The task is to find the pressure for which the basal-plane product of resistivity and mean free path of Sc (hcp) equals 14.09 ×10⁻¹⁶ Ω m², allowing 0.04 ×10⁻¹⁶ Ω m². Runs are done with PBE in VASP. Possible settings for the runs: 0, 1.5, 3 and 4.5 GPa only.

Starting at 4.5 GPa gives 13.23 ×10⁻¹⁶ Ω m². A value below the target at the end of the range leaves only one direction open. The run with 3 GPa comes next and gives 13.53 ×10⁻¹⁶ Ω m². A straight line through the last two runs reaches the target at about 0.2 GPa. Nearest available setting is 0 GPa, which gives 14.09 ×10⁻¹⁶ Ω m². That meets the target of 14.09 ×10⁻¹⁶ Ω m² within tolerance. No further runs needed.